We now ask at which biaxial strain in the (001) plane the maximum zone-centre phonon frequency without LO shift of ZnGa2Se4 (I-4) reaches 258 cm⁻¹, to within 1 cm⁻¹, and we answer this with calculations using PBEsol in VASP. The only settings at which we can run the calculation are -2, -1, 0, +1 and +2 %.

The first run, at 0 %, gives 254 cm⁻¹.
That lies below the target. With only one run we do not yet know which way to move, so we add a run at −2 %, which yields 262 cm⁻¹.
By a linear estimate from the last two runs, the target should lie at about −1.0 %. The run at −1 %, the nearest setting available, gives 258 cm⁻¹.
This meets the target of 258 cm⁻¹ within the tolerance, which brings the search to an end.

All of the runs described above appear in the table below, which keeps them in the order in which they were made.

| strain (%) | max. phonon at Γ, no LO shift (cm⁻¹) |
|---|---|
| 0 | 254 |
| −2 | 262 |
| −1 | 258 |